The task is to find the strain along [100] under uniaxial stress that brings the minimum direct gap of BaH2 (Pnma) to 3.516 eV, within 0.005 eV, with optB88-vdW calculations in SIESTA 5.4.2. Calculations are available only at -2.4, -1.2, 0, +1.2 and +2.4 %.

A first calculation at 0 % gives 3.552 eV. The value exceeds the target, and the way to go is not yet known. A run at −1.2 % gives 3.528 eV. Continuing in the same direction, the run at −2.4 % gives 3.501 eV. The search ends without a match. The settings −2.4 % and −1.2 % are neighbours whose results bracket the target of 3.516 eV, though both miss the tolerance. The closest result is that of −1.2 %, at 3.528 eV, and a linear estimate puts the target at about −1.7 %.

The table below summarizes every run, arranged in the sequence in which it was performed.

```
strain (%)  minimum direct gap (eV)
0                             3.552
−1.2                          3.528
−2.4                          3.501
```